### Which of the crystals that contain zinc has the desired band gap?

Calculations with AM05 in SIESTA are used to identify which of 12 crystals that contain zinc reaches a band gap of 1.15 eV, within 0.07 eV, by taking the candidates one at a time. It should be kept in mind that the geometries come from a prior relaxation with r2SCAN.

The following table gives the known mean atomic mass of each candidate.

| candidate | mean atomic mass (u) |
|---|---|
| Zn6Al3GaO12 (Cm) | 33.4 |
| LaZn2 (Imma) | 89.9 |
| ZnHg5Te3Se3 (Cm) | 140.7 |
| ZnWSe4 (Pnc2) | 94.2 |
| ZnPt3O6 (Cmmm) | 74.7 |
| ZnCd5Se3S3 (P3m1) | 80.0 |
| Zn5TeSe4 (I-4m2) | 77.0 |
| MgZn2GaInO6 (Pm) | 39.6 |
| ZnCdW2Se8 (P2) | 98.1 |
| MgZnSnO4 (Imma) | 38.9 |
| MgZn2O3 (I4/mmm) | 33.8 |
| ZnCu6Bi (Pmm2) | 82.0 |

The choice of candidates is guided by what earlier results show for crystals that contain zinc, namely that those with a higher mean atomic mass mostly have a smaller band gap.

We start with MgZn2O3, for which the calculation gives 1.69 eV.

That result is too high, so a crystal with a higher mean atomic mass comes next: ZnPt3O6, whose mean atomic mass is 74.7 u. It gives 0.25 eV.

From the last two points, a straight line reaches the target at a mean atomic mass of about 49.1 u. We therefore calculate MgZn2GaInO6, whose mean atomic mass of 39.6 u is closest, and obtain 1.11 eV.

With that, the search is over, since this crystal matches the target within the tolerance after three runs.